For Sb2Te2S (R3m), the pressure yielding a minimum optical phonon frequency of 58 cm⁻¹ to within 1 cm⁻¹ is sought. PBE+D3(BJ) calculations with the unnamed code are used for this purpose. No settings other than 0, 1.5, 3 and 6 GPa were available for the calculations.

The first run, at 0 GPa, gives 51 cm⁻¹. The value from the first run at an extreme setting was found to be too low, which left settings on one side only. 1.5 GPa was taken next and gave 56 cm⁻¹. The last step went in the right direction but not far enough, so 3 GPa is tried next, giving 59 cm⁻¹. This result is within the tolerance, so the search was concluded. By interpolating between the calculated points, a value of precisely 58 cm⁻¹ is expected near 2.50 GPa.